## Setting the lattice parameter a of Co4Si3Ge (R3) by varying the pressure

We search for the pressure at which the lattice parameter a of Co4Si3Ge (R3) equals 6.1347 Å within 0.0060 Å, using r2SCAN in VASP 6.6.1. Runs can only be done at 0, 4, 8 and 16 GPa. Nothing in between is available.

A first run at 0 GPa gives a value of 6.2565 Å. The value so far is too high. Since pressure usually shortens the lattice parameters, the next run moves to 8 GPa, which gives 6.1896 Å. A straight line through the last two runs reaches the target at about 14.6 GPa. The nearest available setting is 16 GPa, which gives 6.1321 Å. The run at 16 GPa gives 6.1321 Å, which meets the target, after three runs in total.